# Finding the biaxial strain in the (010) plane at which Zn3Pt3Sn2 (Pmm2) attains a chosen in-plane stress

Using PBEsol in GPAW, I searched for the biaxial strain in the (010) plane at which the calculated in-plane stress of Zn3Pt3Sn2 (Pmm2) equals -3.348 GPa to within 0.300 GPa. Calculations can be carried out only at the following settings: -2, -1, +1 and +2 %.

I started the search at +2 %, which gave 3.107 GPa. Given that more stretching needs more tensile stress, and that the value so far was too high, the appropriate next setting was +1 %. At this setting I found 1.718 GPa.

The last two runs, joined by a straight line, point to about -2.6 %. At -2 %, the closest available setting, I obtained -3.147 GPa. The result agrees with the target within the tolerance, and the search was complete after three runs.